**Finding the biaxial strain in the (11-20) plane at which AlN (wurtzite) reaches a target density**

To locate the biaxial strain in the (11-20) plane at which AlN (wurtzite) attains a density of 3.29 g/cm³ within 0.01 g/cm³, we performed SevenNet-l3i5+D3(BJ) calculations in SevenNet at several settings. Runs are available at -4.5, -3, -1.5 and 0 % and at no other setting.

Starting at 0 %, we obtain 3.27 g/cm³. As the current result is too low and stretching a crystal usually lowers its density, the search continues on the side this indicates, with -3 %. That run gives 3.39 g/cm³.

Since the results at -3 % and 0 % bracket the target, we continue at -1.5 %, which lies between them, and obtain 3.33 g/cm³. Between the neighbouring settings -1.5 % and 0 % the result passes the target of 3.29 g/cm³, but neither lies within the tolerance, so no setting is found. The nearest is 0 %, which gives 3.27 g/cm³. A linear interpolation between the two results reaches the target at roughly -0.5 %.